Goal: find the biaxial strain in its plane at which Cr3InCl4O4 (single layer) has a mean nearest-neighbour distance of 2.101 Å within 0.001 Å, using PBEsol calculations in VASP. Runs are possible only at -1.5, -0.75, 0, +0.75 and +1.5 %.

Starting at 0 % yields 2.108 Å. It is known that stretching a crystal usually moves its atoms apart. With the current value too high, that points to -1.5 %, and the run there gives 2.094 Å. By a linear estimate, the target lies at about -0.75 %. Running at the nearest setting, -0.75 %, yields 2.101 Å. This falls within the tolerance, so the search for 2.101 Å ends with three runs.